# Finding a crystal with a chosen longitudinal speed of sound among crystals that contain titanium

Which of 12 crystals that contain titanium has a longitudinal speed of sound of 3.60 km/s, within 0.10 km/s? To answer this, the longitudinal speed of sound is calculated for one candidate at a time with PET-OMat-S in UPET 0.3.1. The following table lists the volume per atom of the candidates, drawn from calculations carried out earlier.

```
candidate,volume per atom (Å³)
MgTiTlAg (F-43m),19.7
TiWSi2Ge2 (Amm2),14.8
HfTi6N7 (I4/mmm),10.0
TiCuRuW (P4mm),14.4
TiTaNb2C2 (P3m1),13.9
Hf2TiNb2C5 (I4mm),11.6
TiAl2CoCu2 (Amm2),13.2
SrTiCuH6 (F-43m),11.7
TiVC2 (P4/mmm),9.6
TiNb2VO8 (C2/m),11.6
TiVGe2 (Immm),15.4
TiAlAg (P6_3/mmc),16.8
```

Among crystals that contain titanium, a larger volume per atom has mostly gone with a lower longitudinal speed of sound in earlier results, and the choice of candidates is guided by this.

Beginning with TiNb2VO8, the result is 7.72 km/s. This is too high, so the next candidate has a larger volume per atom: MgTiTlAg, with 19.7 Å³. It gives 3.56 km/s. MgTiTlAg meets the target with 3.56 km/s.